AlIr (CsCl type): vary pressure until the elastic constant C12 is 229 GPa (tolerance 2 GPa). Calculated with PBE using Quantum ESPRESSO. Runs are available only at 0, 2.5, 5 and 10 GPa.

At 0 GPa: 194 GPa. Result of the first run is below the target. That run already sat at the limit of the range, so the search can only move one way. 2.5 GPa gives 203 GPa.

Estimate by straight line: 9.7 GPa. Next run at 10 GPa: 230 GPa. This is within the tolerance around the target of 229 GPa, so the search ends here after three runs.

The runs so far are listed below in chronological order.

| pressure (GPa) | C12 (GPa) |
|---|---|
| 0 | 194 |
| 2.5 | 203 |
| 10 | 230 |